The question is which strain along [100] under uniaxial stress brings the density of Sr2TiMoO6 (I4/m) to 5.394 g/cm³, within 0.004 g/cm³. Calculations with CHGNet 0.3.0 in the chgnet package answer it. The available settings are -4.5, -3, -1.5 and 0 %. No others can be run.

At −4.5 %, the first result is 5.450 g/cm³. The value so far is too high. It is known that stretching a crystal usually lowers its density. This points to −1.5 %. The run there gave 5.395 g/cm³. This is within the tolerance. The search ends.